## Search over pressure for a target lattice parameter a in AlB3As4 (Imm2)

The target is a lattice parameter a of 3.532 Å for AlB3As4 (Imm2), within 0.003 Å. To find the pressure that gives it, runs with rev-vdW-DF2 in VASP were made. Calculations can only be run at 0, 1.5, 3 and 4.5 GPa.

Starting at 0 GPa, the calculation yields 3.543 Å. It is known that pressure usually shortens the lattice parameters. As the current value is too high, the next setting is 1.5 GPa, and it gives 3.526 Å. The search ends without a match. Between 0 GPa and 1.5 GPa, which are neighbours among the available settings, the target of 3.532 Å is bracketed, yet both results miss the tolerance. The nearer one belongs to 1.5 GPa (3.526 Å), and linear interpolation puts the target at about 1.0 GPa.